We search among 8 crystals of space group P-6m2 that contain lead for one with a density of states near the Fermi level of 0.642 states/eV per atom. A difference of 0.020 states/eV per atom is allowed. Each candidate is calculated in turn with PBE in SIESTA.

The table gives the known mean atomic mass of each candidate.

```
candidate    mean atomic mass (u)
Sc2CuPbO6                    45.7
BaPtPb                      179.9
AlPb3                       162.1
ZnIn2PbO6                    59.8
Ti2Pb2P3Cl3                  70.9
Co4GePb                      85.9
Sc2CdPbO6                    50.6
SrPbP                       108.6
```

Earlier results hold a useful hint for crystals of space group P-6m2 that contain lead. Those with a higher mean atomic mass tend to have a higher density of states near the Fermi level. So the mean atomic mass guides the search.

The first candidate is AlPb3. Its density of states near the Fermi level comes out as 0.571 states/eV per atom. The result is too low. A crystal with a higher mean atomic mass should help. We choose BaPtPb, at 179.9 u, and get 0.652 states/eV per atom. It is within the tolerance, so the search ends with this crystal.